At what share of Nb replaced by Ta is the lattice parameter c of Nb4AsP3 (Cm) equal to 6.7599 Å, within 0.0010 Å? We settle this with PBE calculations in CP2K. In this set of calculations, runs are possible at 0, 25, 50, 75 and 100 % and nowhere in between.

The first run, at 0 %, gives 6.7947 Å. We started at the edge of the range and landed too high. From here the search can only go one way, so we try 25 %. This gives 6.7804 Å. The last two runs, joined by a straight line, point to roughly 61 %. We take 50 %, the nearest option, which gives 6.7773 Å. Closer, but short of the target, so the next run is at 100 %, a bit further. Result: 6.7601 Å. This lands close enough to 6.7599 Å, and we stop.